Search over share of Cl replaced by F for the target Young's modulus of RbCl (rock salt)

Runs with PBEsol in Quantum ESPRESSO determine at which share of Cl replaced by F the Young's modulus of RbCl (rock salt) equals 25.7 GPa, within 0.8 GPa. Our setup supports runs at 0, 25, 50, 75 and 100 % only.

We start at 100 % and obtain 37.2 GPa. The first run uses a setting at the end of the available range and gives a value that is too high. Only settings on one side remain, so the next run uses 50 %, which gives 26.0 GPa. This value falls within the tolerance, and the search concludes.